## Reaching a target minimum direct gap for Ga3AlN4 (P3m1) by varying the biaxial strain in the (10-10) plane

Using Quantum ESPRESSO 7.5 with PBEsol, we search for the biaxial strain in the (10-10) plane at which the minimum direct gap of Ga3AlN4 (P3m1) comes to 1.882 eV within 0.030 eV. The choice is restricted to the settings -2.4, -1.2, 0, +1.2 and +2.4 %, since runs are possible at these values only.

A first calculation at 0 % yields 2.307 eV. This is too high, and a single run does not show which way to go, so a second run follows at -2.4 %. It gives 2.443 eV. The result went in the wrong direction. A run at +1.2 %, on the other side, gives 2.098 eV. A linear estimate from the last two results puts the target near +3.5 %. We therefore run at +2.4 %, the closest available setting, and obtain 1.889 eV. This meets the tolerance, and the search ends here, having taken four runs in total.